Using GLLB-SC in GPAW, we look for the biaxial strain in the (001) plane that gives NaMgAs (P4/nmm) a band gap of 2.54 eV, within 0.01 eV. All crystal structures were first relaxed with a different method, namely PBE, and then used in these calculations. Calculations are available only at the following settings: -2.4, -1.2, 0, +1.2 and +2.4 %.

Starting at 0 %, we find 2.61 eV. Too high, then. To learn which way the value moves, a second run is made at +2.4 %, yielding 2.54 eV. The result meets the target of 2.54 eV within the tolerance, which ends the search after two runs.